This section describes a search for the share of Sb replaced by As that brings the energy of mixing of Al2GaInSb4 (Pm) to 31.58 meV/atom, within 2.00 meV/atom. All runs use PBEsol in VASP 6.6.1. The set of admissible settings is restricted to 0, 25, 50 and 75 %.

An initial calculation at 0 % yields 0.00 meV/atom.

With the first run placed at the limit of the range and its value below the target, the choice of direction is fixed. The workflow proceeds to 50 %, for which the result is 30.36 meV/atom. This result is within the tolerance, and the search ends after two runs.